Finding a wanted density among crystals that contain oxygen

Using PBE in Quantum ESPRESSO 7.5, the density is calculated for candidates from a set of 9 crystals that contain oxygen, one after another, until one reaches 3.164 g/cm³ within 0.100 g/cm³. Before the search, the mean atomic mass of all candidates is known. The values are given below.

```
candidate         structure  mean atomic mass (u)
BaZrO3     cubic perovskite                 55.31
ScFeO3                  R32                 29.76
Sr2HfRuO6            P4/mmm                 55.08
LiMnPO4                 I-4                 22.41
SrTiO3                  R3m                 36.70
Nb2Cd2O7              Fd-3m                 47.51
Ti3AlO6                  R3                 26.66
Li2PbO2                C2/c                 50.62
CdSiO3                 R-3c                 37.70
```

Among crystals that contain oxygen, a higher mean atomic mass has mostly gone with a higher density in earlier results, and the search makes use of this.

The first candidate is Sr2HfRuO6, whose density comes out as 6.873 g/cm³. Because the last result is too high, the search moves to a crystal with a lower mean atomic mass, namely Ti3AlO6 (26.66 u). The result is 4.337 g/cm³. The value exceeds the target. The next choice is LiMnPO4, which has a lower mean atomic mass of 22.41 u, and the calculation gives 2.881 g/cm³. The interval from 22.41 u to 26.66 u is where, according to the results and the guiding rule, the mean atomic mass of the wanted crystal should lie. None of the candidates not yet computed falls inside it, and the search therefore ended without a result. Its closest approach was LiMnPO4, at 2.881 g/cm³.